At which biaxial strain in the (001) plane does the in-plane stress of TaNb5N6 (C2/m) reach −15.47 GPa, within 1.00 GPa? PBEsol calculations in VASP 6.6.1 answer this. Calculations are available only at the following settings: -2, -1, +1 and +2 %.

Starting at +2 %, the value comes out as 11.51 GPa. It is known that more stretching needs more tensile stress. As the value is too high, the search moves to +1 % and obtains 6.24 GPa. A straight line through the last two runs reaches the target at about −3.1 %. The nearest available setting, −2 %, gives −15.13 GPa. This is within the tolerance, which ends the search after three runs.